## The pressure that gives CoGe (P2_13) a chosen change in volume per atom

For CoGe (P2_13), the change in volume per atom depends on pressure. The aim is a value of −2.936 %, within 0.100 %. The calculations are done with PBEsol in Quantum ESPRESSO 7.5. The settings at which a calculation may be performed are restricted to 2, 4, 6 and 8 GPa.

At 4 GPa, the first run yields −2.055 %. Too high so far. One point cannot show the trend. The next run is at 2 GPa, and it gives −1.026 %.

A linear estimate puts the target near 5.7 GPa. The nearest setting available is 6 GPa. There the result is −2.986 %. This is within the tolerance. The search ends here.